Here we want to know what biaxial strain in the (001) plane brings the volume per atom of InTe (rock salt) to 28.161 Å³, within a tolerance of 0.040 Å³. Each step is a calculation with LDA using the unnamed code. Before you choose, check which settings are available. The calculations exist only for -1, -0.5, 0, +0.5 and +1 %.

To begin, a run at 0 % yields 28.345 Å³. So far the value is too high. Since stretching a crystal usually gives it more volume, the next setting should lie on the side this points to, so we try -0.5 %. It gives 28.146 Å³. We are now within the tolerance, which ends the search after two runs. An interpolation between the runs suggests that exactly 28.161 Å³ lies at about -0.462 %.